In this example we search 9 crystals with the rock-salt structure for a lattice parameter a of 6.11 Å, allowing 0.06 Å, and we calculate the lattice parameter a of one candidate at a time with PBEsol in the unnamed plane-wave code.

For each candidate the mean atomic mass is already known, as the following table shows.

```
candidate,mean atomic mass (u)
ScSb,83.4
AlSe,53.0
ZrN,52.6
ScN,29.5
NiS,45.4
BaSe,108.2
AlSb,74.4
NaSb,72.4
LaAs,106.9
```

Since earlier results for crystals with the rock-salt structure mostly pair a higher mean atomic mass with a larger lattice parameter a, we can use the mean atomic mass to steer the search among these candidates.

For the first candidate, ScN, the lattice parameter a comes to 4.47 Å. Since the value is too low, the search turns to a higher mean atomic mass, choosing ScSb (83.4 u). It gives 5.80 Å. To raise the result, a candidate with a higher mean atomic mass is selected: LaAs (106.9 u), giving 6.11 Å. With this result inside the tolerance, we have found the crystal we were looking for.